Using LDA (VWN) in FLEUR MaX-R8.1, we go through 11 crystals of space group Cm one at a time, looking for a minimum direct gap of 3.586 eV within 0.100 eV. The structures used here had already been relaxed with PBEsol.

For each candidate we already know the mean atomic mass, shown in the table below.

```
candidate   mean atomic mass (u)
NaLaZr2O6                   44.0
Al2GaIn3N6                  46.0
Sc2GaInS6                   46.7
RbGeI2Br                    98.4
MgZnO2                      30.4
Ga3InP4                     56.0
Ge2TeS                      76.2
CsGeI2Br                   107.8
Zn2SeS                      60.4
Sc2GaInO6                   37.0
Cd3SeS2                     80.1
```

We can use a trend from earlier results. For crystals of space group Cm, the minimum direct gap is mostly smaller where the mean atomic mass is higher. The first candidate is CsGeI2Br, and its minimum direct gap comes out as 0.706 eV. Below the target, so we choose NaLaZr2O6, whose mean atomic mass of 44.0 u is lower, and obtain 3.619 eV. That matches 3.586 eV within the tolerance, so this crystal is our answer.